Which share of Si replaced by Ge gives Si2N2O (Cmc2_1) a band gap of 4.1 eV, to a tolerance of 0.2 eV? Runs with PBE in CP2K settle the question. Only the settings 0, 25, 75 and 100 % may be used for the runs.

The initial run is made at 0 % and gives 5.6 eV.
At the extreme setting used first, the value was too high. This leaves only the settings on one side to be tried. The run at 75 % gives 3.0 eV.
Drawing a straight line through the two latest results gives roughly 43 %. The run is made at 25 %, the nearest available, and returns 4.1 eV.
This falls within the tolerance of the target, so the search ends.